I ask which of 12 crystals of space group R3m that contain selenium has an elastic constant C11 of 77.72 GPa, within 1.00 GPa, and calculate the elastic constant C11 one candidate at a time with PET-OMat-S in UPET. From earlier calculations, I have the following values of volume per atom for the candidates.

```
candidate	volume per atom (Å³)
AlCdSbSe	29.9
MgZn3CdSe5	25.5
Cd4HgSe5	30.1
Zn2TeSe	26.6
ScZnAsSe	26.4
HfSeS	24.7
Cd5Se4S	29.1
HgCdSe2	30.4
NaSbSeS	24.9
Zn4CdSe3S2	23.4
Hg5Te4Se	35.8
MnCuTeSe	20.0
```

Earlier results for crystals of space group R3m that contain selenium show that those with a larger volume per atom mostly have a lower elastic constant C11. I use this trend to guide the choice of the next candidate. I start with HfSeS, whose elastic constant C11 comes out as 86.04 GPa. The value lies above the target, so I select ScZnAsSe, with a larger volume per atom of 26.4 Å³. I find 65.62 GPa. Following a straight line through the last two results, the target should lie near a volume per atom of 25.4 Å³. The closest remaining candidate, MgZn3CdSe5 at 25.5 Å³, gives 78.34 GPa. This crystal matches the target of 77.72 GPa within the tolerance, so it is the one I was looking for. The search took three runs.